## Finding the right elastic constant C13 among crystals that contain titanium

The task: among 17 crystals that contain titanium, find one whose elastic constant C13 is 56.1 GPa, within 3.0 GPa. We run MACE-MPA-0 in MACE 0.3.16 for one crystal at a time. Here is the volume per atom of each candidate, as found in earlier calculations.

```
candidate,structure,volume per atom (Å³)
TiMoSiC,P6_3mc,12.774
Mg2ZrTiO6,R3,11.323
TiAlRuBiO6,R3,11.508
Hf2TiC2N,I4mm,11.544
ZrTiMo2N4,P3m1,10.545
ZrHfTiSiO8,I-4m2,11.906
KLaTi2O6,P4/mmm,12.205
TiSnSe,P3m1,21.610
TiAlAg,P3m1,17.074
TiVO4,I-4m2,11.622
TiNbPC,P4/mmm,12.822
HfTiWC,P-6m2,15.005
TiAlCu2,P4mm,13.951
TiAlNiRu,P4mm,13.525
Sr3HfTi2O9,P-3m1,12.886
TiNb2SiC4,P3m1,12.968
La2ScTiO6,P4/mmm,12.870
```

Earlier results give us a rule of thumb for crystals that contain titanium. When the volume per atom is larger, the elastic constant C13 is mostly lower. This guides which candidate we try.

1. The first candidate is Sr3HfTi2O9. Its elastic constant C13 comes out as 103.2 GPa.
2. This is too high, so we go to a crystal with a larger volume per atom. That is TiAlAg, with 17.074 Å³. Its result is 57.2 GPa.

That is close enough to 56.1 GPa. This crystal is the one we wanted.